# In2CdSnAs4 (I-42m): adjusting share of As replaced by P to reach a wanted volume per atom

At what share of As replaced by P does the volume per atom of In2CdSnAs4 (I-42m) come to 25.6 Å³, within 0.1 Å³? Calculations with PBEsol in VASP will settle this. It is worth stating the constraint explicitly: the only settings available for runs are 0, 25, 50, 75 and 100 %.

At 75 %, the starting point, the result is 25.9 Å³. That is too high, and from one run we cannot tell which way to go. So we try 50 % as well, which gives 26.6 Å³. Since the change went the wrong way, the next run goes to the other side, at 100 %, and yields 25.2 Å³. No available setting meets the tolerance. The target of 25.6 Å³ lies between the results for the neighbouring settings 75 % and 100 %, yet both miss it by too much. The nearest is 75 %, with 25.9 Å³, and linear interpolation places the target at roughly 86 %.